Biaxial strain in the (110) plane needed for a given band gap in CdGeP2 (I-42d)

Target for CdGeP2 (I-42d): band gap of 1.51 eV, tolerance 0.02 eV. The setting varied is biaxial strain in the (110) plane. Calculations use DD-r2SCANH in VASP 6.6.1. These calculations start from structures relaxed with HSE06. Runs are possible only at 0, +0.8, +1.6 and +2.4 %.

First run at +1.6 % gives 1.48 eV. Below target. One run does not show which way to go, so +2.4 % is tried next: 1.39 eV. Wrong direction. Switching to +0.8 % gives 1.56 eV. The search ends without a match. The target of 1.51 eV falls between the results for +0.8 % and +1.6 %, two neighbouring settings, and both miss the tolerance. +1.6 % comes closest, with 1.48 eV. Linear interpolation puts the target near +1.30 %.